Selecting from films that contain calcium by density of states near the Fermi level

The aim is to find which of 13 films that contain calcium has a density of states near the Fermi level of 0.46 states/eV per atom, to within 0.02 states/eV per atom. The density of states near the Fermi level is calculated for one candidate at a time with PBEsol in VASP 6.6.1.

Previously calculated values of the mean nearest-neighbour distance are as follows for each candidate.

| candidate | crystal structure | film | mean nearest-neighbour distance (Å) |
|---|---|---|---|
| Ca2P(10-11) | R-3m | 3.5 Å | 2.708 |
| BaCaN(11-20) | – | 7 Å, Ba at the surface | 2.321 |
| BaCa2Si3(100) | – | 7 Å, Ca at the surface | 2.787 |
| CaNi2P2(100) | I4/mmm | 7.7 Å | 2.329 |
| Ca3La2(110) | – | 10 Å, La at the surface | 3.751 |
| CaSn(010) | Cmcm | 11.5 Å | 3.084 |
| Ca2AgGe(010) | Amm2 | 3.9 Å | 2.775 |
| Ca2Pd2Ge(100) | Fdd2 | 9.9 Å | 2.652 |
| CaMgSi(11-20) | P-6m2 | 9.1 Å | 2.785 |
| CaCoNiAs2(100) | I-4m2 | 8.0 Å | 2.394 |
| CaLa2ScCd4(110) | – | 11 Å, Sc at the surface | 3.128 |
| CaAg(100) | Cmcm | 6.1 Å | 2.934 |
| SrCaCd2(110) | – | 11 Å, Ca at the surface | 3.246 |

The choice is guided by earlier results for films that contain calcium: in these, the density of states near the Fermi level is mostly higher where the mean nearest-neighbour distance is larger. First, SrCaCd2(110) is calculated: 0.85 states/eV per atom. As the result is too high, the search moves to a smaller mean nearest-neighbour distance, choosing CaAg(100) (2.934 Å). This gives 0.57 states/eV per atom. A straight line through the last two results puts the target at a mean nearest-neighbour distance of about 2.811 Å. Of the candidates left, BaCa2Si3(100) comes nearest (2.787 Å), and it gives 0.64 states/eV per atom. Against expectation, the value for BaCa2Si3(100) is further from the target, so the mean nearest-neighbour distance is only part of the picture. As the result is too high, the search moves to a smaller mean nearest-neighbour distance, choosing Ca2Pd2Ge(100) (2.652 Å). This gives 0.66 states/eV per atom. Contrary to the rule of thumb, Ca2Pd2Ge(100) takes the value further from the target. Evidently the mean nearest-neighbour distance is not the only factor. As the result is too high, the search moves to a smaller mean nearest-neighbour distance, choosing CaCoNiAs2(100) (2.394 Å). This gives 0.66 states/eV per atom. Since this lies above the target, the next candidate is BaCaN(11-20), with a smaller mean nearest-neighbour distance of 2.321 Å. It gives 0.45 states/eV per atom. This crystal is therefore the one that was looked for, and no further candidates need checking.